For ZnTe (wurtzite), the pressure is varied until the lattice parameter a reaches 4.31 Å, within 0.01 Å. Each value comes from Stillinger-Weber in LAMMPS. The calculations can be run at 0, 2, 4 and 6 GPa and at no other settings.

At 6 GPa, the calculation gives 4.19 Å. Pressure usually shortens the lattice parameters. With the value so far too low, the search continues at 2 GPa, which yields 4.26 Å.

A linear estimate from the last two points puts the target near -0.9 GPa. We run at 0 GPa, the closest setting, and get 4.31 Å. This is within the tolerance, so the search ends.